**Uniaxial stress of V2Al5 (P4/mbm) as a function of strain along [100] under uniaxial stress**

We want to know the strain along [100] under uniaxial stress at which V2Al5 (P4/mbm) has a uniaxial stress of 1.1 GPa, to within 0.2 GPa. The runs below were done with PBEsol in SIESTA 5.4.2. Calculations are available only at the following settings: -1, -0.5, +0.5 and +1 %.

The search begins with a run at +1 %. The result is 2.2 GPa. Given that the value is too high and that more stretching needs more tensile stress, the appropriate next setting is −0.5 %. It yields −1.2 GPa. A linear estimate from the last two runs puts the target near +0.51 %. We use the closest available setting, +0.5 %, and get 1.1 GPa. This is within the tolerance, so the search stops here.

All runs mentioned above appear in the table below, listed in the order in which they were made.

```
strain (%)  uniaxial stress (GPa)
1                             2.2
−0.5                         −1.2
0.5                           1.1
```